## Setting the volume per atom of MgGeP2 (I-42d) by share of Mg replaced by Be

For MgGeP2 (I-42d), I searched for the share of Mg replaced by Be that gives a volume per atom of 19.597 Å³, within 0.200 Å³. The runs used PBEsol in VASP. At the moment the only settings I can compute are 0, 25, 50, 75 and 100 %.

I started at 25 %. That gives 20.773 Å³. That lies above the target. A second run at 0 % was needed to find the direction. It gives 21.910 Å³. Drawing a straight line through the last two points puts the target near 51 %. The nearest setting I can use is 50 %. It gives 19.536 Å³. That result meets the target within the tolerance. No further runs are needed.